Candidates from a set of 15 crystals that contain potassium are calculated one at a time with PBEsol in VASP 6.6.1, until one shows a formation energy of −0.9821 eV/atom within 0.0900 eV/atom. The table below lists the volume per atom of each candidate from earlier calculations.

| candidate | structure | volume per atom (Å³) |
|---|---|---|
| RbKSn2O3 | R-3m | 22.01 |
| K3Na3Sb2O8 | P2 | 14.81 |
| KYTiO4 | P4/nmm | 13.20 |
| KYMo2O6 | P4/mmm | 12.02 |
| KNdTe2 | R-3m | 36.30 |
| K2NbBiO6 | Fm-3m | 13.54 |
| KLaTiRuO6 | P4/mmm | 11.86 |
| KYF4 | R-3m | 15.66 |
| K4Li4TeS3 | I4mm | 23.18 |
| KNa7Se4 | P-43m | 27.29 |
| KCuI3 | P6_3/mmc | 33.19 |
| K4ZnP2 | R-3m | 33.30 |
| KI | rock salt | 43.15 |
| CsKSnCl6 | F-43m | 29.13 |
| KPb2IO6 | Fm-3m | 15.08 |

We rely on earlier results for crystals that contain potassium, in which a larger volume per atom mostly accompanies a higher formation energy, to select among the candidates.

The first candidate, RbKSn2O3, gives −1.4915 eV/atom.

Being below the target, this points to a crystal with a larger volume per atom, and KNa7Se4, at 27.29 Å³, yields −1.0260 eV/atom.

The result identifies this crystal as the one sought.